**Search for the share of Si replaced by Ti that gives WSiC2 (P3m1) a target density**

The search concerns WSiC2 (P3m1): which share of Si replaced by Ti gives a density of 8.441 g/cm³, within 0.002 g/cm³? It is carried out with MACE-MPA-0 in MACE. Runs can be performed at the following settings only: 0, 33.3, 66.7 and 100 %.

The first run is made at 100 %. Result: 8.841 g/cm³. The result from the first run, made at one end of the settings, is too high. The search is thus confined to one side, and 33.3 % follows. The value obtained is 8.442 g/cm³. This is within the tolerance of the target, and the search ends.